The task is to find, among 10 crystals of space group F-43m that contain oxygen, a crystal whose Young's modulus is 182 GPa, within 9 GPa. Each candidate is calculated in turn with MACE-MPA-0+D3(BJ) as implemented in MACE.

For each candidate, the formation energy from earlier calculations is given in the table below.

| candidate | formation energy (eV/atom) |
|---|---|
| Zn4SiSnO8 | -1.85 |
| CaSO4 | -2.26 |
| BaTaSbO6 | -2.54 |
| MgSc4ZnO8 | -3.31 |
| SnSiO4 | -2.11 |
| BaSrZrPdO6 | -2.53 |
| BaSrHfTiO6 | -3.48 |
| ZrSiO4 | -3.01 |
| Sc4ZnCdO8 | -3.07 |
| ZnSO4 | -1.53 |

Earlier results for crystals of space group F-43m that contain oxygen show that those with a higher formation energy mostly have a lower Young's modulus. This tendency guides the choice among the candidates.

1. For Zn4SiSnO8, the first candidate, the Young's modulus comes out as 129 GPa.
2. Since the result is too low, the next candidate should have a lower formation energy. We choose SnSiO4, with -2.11 eV/atom, and obtain 69 GPa.
3. Contrary to the rule of thumb, SnSiO4 takes the result further from the target. The formation energy evidently does not decide alone, and we continue. With the result below the target, we continue with ZrSiO4, whose formation energy is lower at -3.01 eV/atom. It gives 42 GPa.
4. The result for ZrSiO4 moved away from the target, against the rule of thumb, so the formation energy is not all that counts. The search continues. With the result below the target, we continue with BaSrHfTiO6, whose formation energy is lower at -3.48 eV/atom. It gives 258 GPa.
5. A straight line through the last two results puts the target at a formation energy of about -3.31 eV/atom. Of the crystals left, MgSc4ZnO8 comes nearest, with -3.31 eV/atom, and gives 188 GPa.

This crystal is therefore the one that was sought, and the search ends after five runs.